At which strain along [1-100] under uniaxial stress does the minimum direct gap of WMo3Se8 (P-6m2) equal 1.46 eV, within 0.01 eV? Calculations with r2SCAN+D3(BJ) in the unnamed code settle it. Before these calculations, the structures had been relaxed with PBE+D3(BJ). Settings are fixed in advance. They are -1, -0.5, 0, +0.5 and +1 %, and runs are possible at these only.

First run: at +1 %, the value is 1.42 eV. The first run used the setting at one end of the range. Its value was too low. Only settings on one side remain. The next run uses 0 %. It gives 1.46 eV. This lies within the tolerance. The search took two runs.